# Solution sheet: maximum zone-centre phonon frequency without LO shift of crystals of space group R3m

The candidates are 10 crystals of space group R3m. The goal is a maximum zone-centre phonon frequency without LO shift of 304 cm⁻¹, within 10 cm⁻¹. We calculate the maximum zone-centre phonon frequency without LO shift of one candidate after another, with PBEsol in VASP 6.6.1. The table below gives the mean nearest-neighbour distance for each candidate. The values come from earlier calculations.

| candidate | mean nearest-neighbour distance (Å) |
|---|---|
| MgCdTe2 | 2.79 |
| Al4GaSb4P | 2.57 |
| Mg2BeCd2Te5 | 2.68 |
| TiSi3C4 | 1.90 |
| CdHg4Te5 | 2.82 |
| BaTiO3 | 2.06 |
| Ga2In2SbAs3 | 2.53 |
| AlIn4Sb5 | 2.77 |
| AlTlP2 | 2.42 |
| BaSrBrN | 2.81 |

Earlier results for crystals of space group R3m help here. In these, the maximum zone-centre phonon frequency without LO shift is mostly lower when the mean nearest-neighbour distance is larger.

The first candidate is BaTiO3. Its maximum zone-centre phonon frequency without LO shift comes out as 519 cm⁻¹.

The value is too high. A larger mean nearest-neighbour distance should help, so we try AlTlP2 (2.42 Å). It gives 411 cm⁻¹.

Draw a straight line through the last two results. It meets the target at a mean nearest-neighbour distance of about 2.78 Å. So we try AlIn4Sb5, whose mean nearest-neighbour distance is 2.77 Å. It gives 306 cm⁻¹.

This crystal fits. The search stops here.